At which strain along [11-20] under uniaxial stress does the transverse strain of CdCN2 (R-3m) reach 0.34 %, within 0.04 %? Calculations with PBEsol in VASP 6.6.1 are used to answer this question. Within this study, a crystal can be computed at -1.5, -0.75, +0.75 and +1.5 % only.

The search begins at +1.5 %, where the result is -0.43 %. It is well established that a crystal that is stretched in one direction usually shrinks across it. As the current result was too low, the setting +0.75 % was the sensible next choice, and it returned -0.22 %. A straight line through the last two runs reaches the target at about -1.25 %. The nearest available setting is -1.5 %, which gives 0.43 %. As the target lies between the outcomes at -1.5 % and +0.75 %, the following calculation is placed at -0.75 %, and it returns 0.22 %. The search ended without a match. The target of 0.34 % falls between the results for the adjacent settings -1.5 % and -0.75 %, but both miss it by more than the tolerance allows. The nearest result came from -1.5 %, with 0.43 %. Interpolating linearly between the two suggests the target would be reached at about -1.18 %.